Tuning the density of states near the Fermi level of TiAl (WC type) by biaxial strain in the (0001) plane

Using ABINIT and PBEsol, a series of runs was performed on TiAl (WC type) to locate the biaxial strain in the (0001) plane at which its density of states near the Fermi level equals 1.26 states/eV per atom within 0.01 states/eV per atom. Calculations are available only at 0, +1, +2 and +3 %.

At +3 %, the initial calculation yields 1.37 states/eV per atom.

The value from the first run, taken at an end of the range, was too high. Since the search cannot go further in that direction, it proceeds to +2 %, where the value is 1.34 states/eV per atom.

A linear estimate from the last two results places the target near -0.7 %, so the next run is made at 0 %, yielding 1.26 states/eV per atom.

This result is close enough to the target, within the stated tolerance, and the search ends at this point.

The table below lists each run described above, in the sequence in which it was performed.

```
strain (%),DOS within 0.2 eV of the Fermi level (states/eV per atom)
3,1.37
2,1.34
0,1.26
```